We look for a crystal among 12 single layers that contain sulfur with an electron affinity of 4.429 eV. A result within 0.060 eV counts. Each candidate is calculated on its own with PBE in GPAW. The relaxation of the structures was done beforehand, with PBEsol. Below is the band gap of each candidate. These numbers are from earlier calculations.

| candidate | band gap (eV) |
|---|---|
| Zr4Se7S | 0.875 |
| BePS3 | 2.068 |
| Zr2SeS3 | 0.617 |
| CdBiS2Cl | 1.315 |
| Bi6Te6SeS2 | 0.912 |
| NbReS4 | 1.358 |
| Zr2HfS6 | 1.003 |
| As2Se2S | 1.520 |
| Hf2SnS6 | 1.016 |
| ZrHf2TiS8 | 0.599 |
| GaInS2 | 2.111 |
| Li3AlGa2S6 | 2.793 |

For single layers that contain sulfur, earlier results show that the band gap and the electron affinity mostly move in opposite ways. So a larger band gap points to a smaller electron affinity. I chose candidates with this in mind.

Our first candidate is Zr2HfS6, with a calculated electron affinity of 5.323 eV.

This is too high. So we pick a crystal with a larger band gap: BePS3, with 2.068 eV. It gives 3.928 eV.

A linear estimate from the last two results gives a band gap of about 1.686 eV. As2Se2S is the closest of the remaining candidates, with 1.520 eV. It gives 3.762 eV.

As2Se2S did not behave as expected. Its result is further from the target. This shows that band gap is not the only factor. We keep searching. Since the result is too low, we look for a smaller band gap. Hf2SnS6 has 1.016 eV. Its result is 5.472 eV.

A straight line through the last two results puts the target at a band gap of about 1.323 eV. Of the crystals left, CdBiS2Cl comes closest, at 1.315 eV. It gives 4.588 eV.

Fitting a straight line to the last two results, we expect the target at a band gap of about 1.369 eV. The best match left is NbReS4, with 1.358 eV. This gives 4.390 eV.

That matches the target of 4.429 eV within the tolerance. The search ends with this crystal.